### Density of Zn8Cu5 (I-43m) as a function of biaxial strain in the (001) plane

For Zn8Cu5 (I-43m), the question is which biaxial strain in the (001) plane gives a density of 7.92 g/cm³ within 0.01 g/cm³. Each run is a PBE calculation in VASP 6.6.1. The entries for this crystal cover -1, -0.5, 0, +0.5 and +1 % and no other settings.

Starting at 0 %, the run gives 7.97 g/cm³.

The value so far is too high. Since stretching a crystal usually lowers its density, the next run uses +0.5 %, which gives 7.91 g/cm³.

This is within the tolerance of the target, and the search ends after two runs.

Interpolation between the runs puts the exact value of 7.92 g/cm³ at about +0.417 %.